Goal: find the biaxial strain in its plane at which WTeSe (single layer) has a maximum zone-centre phonon frequency without LO shift of 271.61 cm⁻¹, give or take 0.50 cm⁻¹. Method: PBE in GPAW. For this check, the available settings are 0, +1, +2 and +3 %, so the answer has to come from one of those.

The first calculation, at +3 %, gives 265.69 cm⁻¹. The value from the first run is too low, and that run used the end setting of the range. So the only settings worth trying are on the opposite side. With +1 % the result is 271.93 cm⁻¹. That is within the tolerance, so the search stops here. Interpolated, the setting for exactly 271.61 cm⁻¹ is about +1.10 %.